For 14 crystals that contain sodium, the band gap is calculated successively with GLLB-SC in GPAW 26.7.0 until one is found with a value of 1.993 eV, within 0.200 eV. Structural relaxation preceded these calculations and was performed with PBEsol. The table below gives the mean atomic mass, known in advance, for every candidate.

| candidate | mean atomic mass (u) |
|---|---|
| Na3Sb (P6_3/mmc) | 47.68 |
| Na2CdSnSe4 (C2/m) | 74.12 |
| NaTaO3 (P4/mbm) | 50.39 |
| NaCuO (I4/mmm) | 34.18 |
| NaTlSb2Se4 (C2/m) | 98.35 |
| NaAuO2 (Cmcm) | 62.99 |
| NaNO2 (Imm2) | 17.25 |
| Na3BiO4 (Cmmm) | 42.74 |
| Na2HfMoO6 (R3) | 41.64 |
| NaYSe2 (R-3m) | 67.46 |
| K3NaS2O8 (P-3m1) | 23.74 |
| Na3SbS4 (I-43m) | 39.87 |
| Na2NbNO6 (R32) | 24.89 |
| Cs2NaInCl6 (Fm-3m) | 61.63 |

The choice of candidates rests on earlier findings for crystals that contain sodium, according to which their mean atomic masses and band gaps mostly vary in opposite directions. The initial candidate, NaCuO, gives a value of 3.267 eV. As the result is too high, Na3Sb is chosen next, its mean atomic mass of 47.68 u being higher. It produces 1.937 eV. Accordingly, this is the crystal sought, and no further candidates need to be examined.